The aim here is a volume per atom of 28.02 Å³ for Mg4TeSe3 (P3m1), to within 0.01 Å³, by adjusting the strain along [1-100] under uniaxial stress. Each trial is a calculation with PET-MAD-S 1.6 in UPET 0.3.1. It helps to keep in mind that the calculations cover just -0.8, 0, +0.8 and +1.6 %, and nothing beyond these settings.

The first run, at +0.8 %, gives 28.17 Å³.

With the current result too high, physics offers a clear hint: stretching a crystal usually gives it more volume. Following that hint, the search moves to -0.8 %, which gives 28.02 Å³. This result is within the tolerance, which brings the search to an end.